# Screening crystals of space group Pmm2 that contain carbon by mean nearest-neighbour distance

The aim is to find, among 10 crystals of space group Pmm2 that contain carbon, one with a mean nearest-neighbour distance of 2.146 Å to within 0.010 Å. Each candidate was calculated in turn with r2SCAN in VASP. The candidates with their known mean atomic mass:

```
candidate  mean atomic mass (u)
Ti2CN                     30.44
TaNbSiC                   78.49
MgGeCS                    35.25
Nb3AlCN3                  44.97
NbMoC2                    53.22
Ti2WMoCN                  66.92
TiNbW2C4                  69.56
Si3Sn4C                   71.39
Si5C3                     22.06
TaNbC2                    74.47
```

The choice is guided by earlier results for crystals of space group Pmm2 that contain carbon: in these, a higher mean atomic mass usually comes with a larger mean nearest-neighbour distance. The search starts with MgGeCS, giving 2.103 Å. The result is below the target, so we moved to Nb3AlCN3, whose mean atomic mass is higher at 44.97 u. It gives 2.122 Å. Linearly, the target should lie at a mean atomic mass of about 57.25 u. The nearest remaining crystal is NbMoC2 (53.22 u), which gives 2.212 Å. The search ends without a match. Judging by the results so far and the rule that guided the search, the crystal sought should have a mean atomic mass between 44.97 u and 53.22 u, but none of the untried candidates falls within that range. The closest result was that of Nb3AlCN3, at 2.122 Å.